The task is to find the biaxial strain in the (0001) plane at which Cr2AlC (P6_3/mmc) has a volume per atom of 10.90 Å³, to within 0.02 Å³. The calculations use LAK in VASP 6.6.1. For this question, results exist at -2.25, -1.5, -0.75 and 0 % only.

The search starts at −0.75 %, and the value there is 11.02 Å³. Because stretching a crystal usually gives it more volume, a result that is too high tells us which side to search on. The next run uses −1.5 % and gives 10.91 Å³. That result is close enough to the target of 10.90 Å³, and no further runs are needed.